Selecting one of the crystals of space group Fm-3m by its elastic constant C11

Calculations with LDA in GPAW were made one candidate at a time to find which of 10 crystals of space group Fm-3m had an elastic constant C11 of 66.1 GPa, with a tolerance of 10.0 GPa. Values of the mean nearest-neighbour distance, known for each candidate from earlier work, are given in the table below.

```
candidate  mean nearest-neighbour distance (Å)
AlAg3                                    2.734
Li3Mg                                    2.912
Rb2TeCl6                                 2.730
Ba2ZrSnO6                                2.220
Hg3Bi                                    3.151
Cs2NaFeF6                                2.190
Sr2ZrSnO6                                2.184
Li3Ag                                    2.710
Ba2NbAlO6                                2.123
AlCu3                                    2.474
```

For crystals of space group Fm-3m, earlier work had found that the elastic constant C11 tended to be lower when the mean nearest-neighbour distance was larger. This served as a guide in choosing candidates.

The first candidate was Sr2ZrSnO6, whose elastic constant C11 came out at 345.3 GPa. The result exceeded the target, and a candidate with a larger mean nearest-neighbour distance was chosen, Li3Mg at 2.912 Å. This gave 23.3 GPa. A straight line through the last two results put the target at a mean nearest-neighbour distance of about 2.815 Å. Of the candidates left, AlAg3 came nearest, at 2.734 Å, and it gave 131.3 GPa. After three runs, the search was brought to a close with no crystal found. The results gathered up to that point, read according to the guiding rule, placed the mean nearest-neighbour distance of the sought crystal between 2.734 Å and 2.912 Å. No remaining candidate had a value in that interval, and the closest result had been 23.3 GPa for Li3Mg.